### Screening crystals of space group P6/mmm for a target density

The density of 13 crystals of space group P6/mmm is calculated one by one with PBE (VASP) until one reaches 7.143 g/cm³ within 0.300 g/cm³.

Candidates with their known mean atomic mass:

```
candidate  mean atomic mass (u)
Ga2GeO3                    43.3
Al2P3Te                    45.7
Zr3SiF2                    56.6
TiGeSe4                    72.7
Sc2GaS                     47.9
BeTe                       68.3
ZnSnN2                     53.0
ScHf2                     134.0
Hf5Te                     170.0
AsSe2                      77.6
Zr3MoGe                    88.5
PtB2                       72.2
TiSnS4                     49.1
```

For crystals of space group P6/mmm, earlier results give a trend: where the mean atomic mass is higher, the density is mostly higher. The choice of candidates follows this. Run 1, Sc2GaS: density 2.956 g/cm³. This is too low, so the next candidate has a higher mean atomic mass: Zr3MoGe, with 88.5 u. It gives 5.308 g/cm³. Linear estimate puts the mean atomic mass at about 120.2 u, so ScHf2 (134.0 u) is next. It gives 9.919 g/cm³. End of search, no crystal found. Bounds on mean atomic mass implied by the results and the guiding rule: 88.5 u to 134.0 u. No untried candidate lies inside these bounds. Closest: Zr3MoGe (5.308 g/cm³).